There are 9 point defects in crystals that contain selenium to choose from. The target is a change in volume per atom of -1.08 %, with a tolerance of 0.06 %. The candidates are calculated one after another with PBE+D3(BJ) in the unnamed code.

For each candidate, the distance to the site's neighbours is already known from earlier work. The table shows these values.

```json
[
  {"candidate": "ZrPtSe2S2", "crystal structure": "P-3m1", "defect": "Sb-doped, cell of 48 atoms", "mean distance to neighbours (Å)": 2.9196},
  {"candidate": "PtSeS", "crystal structure": "P3m1", "defect": "25% Cl", "mean distance to neighbours (Å)": 2.5846},
  {"candidate": "Ga2In2TeSe3", "crystal structure": "P3m1", "defect": "Si-doped, cell of 32 atoms", "mean distance to neighbours (Å)": 2.4451},
  {"candidate": "W2SeS3", "crystal structure": "P-3m1", "defect": "16.7% As", "mean distance to neighbours (Å)": 2.6313},
  {"candidate": "MoSeS", "crystal structure": "P-6m2", "defect": "V-doped, cell of 24 atoms", "mean distance to neighbours (Å)": 2.3604},
  {"candidate": "Ti2Se3S", "crystal structure": "P3m1", "defect": "As-doped, cell of 24 atoms", "mean distance to neighbours (Å)": 2.5535},
  {"candidate": "W2Te3Se", "crystal structure": "Pm", "defect": "Bi-doped, cell of 24 atoms", "mean distance to neighbours (Å)": 2.9365},
  {"candidate": "ReMoSe2S2", "crystal structure": "Cm", "defect": "P-doped, cell of 24 atoms", "mean distance to neighbours (Å)": 2.4378},
  {"candidate": "Pt2TeSe2S", "crystal structure": "Pm", "defect": "P-doped, cell of 24 atoms", "mean distance to neighbours (Å)": 2.4423}
]
```

The choice of candidate follows earlier results. For point defects in crystals that contain selenium, the distance to the site's neighbours and the change in volume per atom mostly rise together.

1. I started with PtSeS with 25% Cl. The calculation gives 3.71 %.
2. This is too high. The next choice is V-doped MoSeS, which has a smaller distance to the site's neighbours of 2.3604 Å. Its result is -1.05 %.

The result lies within the tolerance. This crystal is the answer, found after two runs.